This search asks which biaxial strain in the (001) plane gives Sc2TaNbO8 (I-4) an effective electron mass of 3.09 mₑ, within 0.04 mₑ. The calculations are done with r2SCAN+D3(BJ)-ATM in the unnamed code. The geometries used here come from an earlier relaxation with r2SCAN. Runs can be done at -3, -2, -1 and 0 %, but not at any setting in between or beyond.

Our starting point is −1 %, which gives 2.49 mₑ.

That is too low, and one run does not show which way to go, so a second run is made at −2 %. It gives 2.72 mₑ.

A linear estimate from the last two runs points to about −3.6 %. We use −3 %, the nearest setting we can run, and obtain 3.11 mₑ.

This lies within the tolerance, and we stop here after three runs.